The aim is to find, among 9 crystals of space group P6_3/mmc that contain nitrogen, one with a density of states near the Fermi level of 0.63 states/eV per atom, within 0.02 states/eV per atom. Candidates are calculated one by one with r2SCAN+rVV10 in the unnamed plane-wave code. For guidance, the mean atomic mass of each candidate is given here.

<table>
<tr><th>candidate</th><th>mean atomic mass (u)</th></tr>
<tr><td>V2AlN</td><td>36</td></tr>
<tr><td>Hf2InN</td><td>121</td></tr>
<tr><td>MgSc2N</td><td>32</td></tr>
<tr><td>V2InN</td><td>58</td></tr>
<tr><td>Ti2AlN</td><td>34</td></tr>
<tr><td>Cr2AlN</td><td>36</td></tr>
<tr><td>Ti2InN</td><td>56</td></tr>
<tr><td>Zr2InN</td><td>78</td></tr>
<tr><td>Nb2AlN</td><td>57</td></tr>
</table>

Among crystals of space group P6_3/mmc that contain nitrogen, earlier results link a higher mean atomic mass to a lower density of states near the Fermi level in most cases. The search uses this. The first candidate is Ti2InN, with a density of states near the Fermi level of 0.52 states/eV per atom. Too low, so the search moves to a lower mean atomic mass and takes V2AlN (36 u), which yields 0.62 states/eV per atom. This crystal is the one sought, and the search ends.